Using PBE as run in VASP, calculations are performed for Si2GeC (R3m) at several values of the biaxial strain in the (0001) plane until its strain normal to the plane lies within 0.06 % of -0.50 %. The calculations are possible at the settings -1, -0.5, +0.5 and +1 % and at no others.

The first calculation, at +0.5 %, gives -0.24 %.

So far the value is too high. Since a crystal that is stretched in a plane usually gets thinner across it, the next setting should lie on the side that corrects this, and +1 % was chosen. It gave -0.47 %.

This is within the tolerance, and the search ends here after two runs.